One at a time, 10 crystals of three elements are calculated with mBJ in VASP 6.6.1 until one has a minimum direct gap of 1.737 eV, within 0.100 eV. Geometries come from an earlier relaxation with PBE+D3(BJ).

The mean atomic mass of each candidate is already known and is listed below.

| candidate | structure | mean atomic mass (u) |
|---|---|---|
| MgZrO3 | P4mm | 32.71 |
| CdSnO2 | P4mm | 65.78 |
| MgTiO3 | P4mm | 24.03 |
| As2Te2S | R3m | 87.42 |
| MgHfO3 | P4mm | 50.16 |
| PtSnS4 | P2/m | 73.67 |
| W4Se7S | Cm | 110.02 |
| Sn2Se3S | P3m1 | 84.40 |
| Al2TeSe | R3m | 65.13 |
| WMoS4 | R3m | 68.01 |

In earlier results for crystals of three elements, the minimum direct gap was mostly smaller where the mean atomic mass was higher. This rule, limited to crystals of three elements, informs the selection. For As2Te2S, the first candidate, the minimum direct gap is 0.287 eV. Below the target, so the search moves to a lower mean atomic mass. Al2TeSe, with 65.13 u, gives 2.145 eV. On a linear estimate the target needs a mean atomic mass of about 70.02 u. Among the remaining candidates, WMoS4 is closest at 68.01 u. Its result is 1.544 eV. Since the value is too low, CdSnO2 is chosen for its lower mean atomic mass of 65.78 u. Its result is 1.704 eV. This is the crystal in question, and the search ends.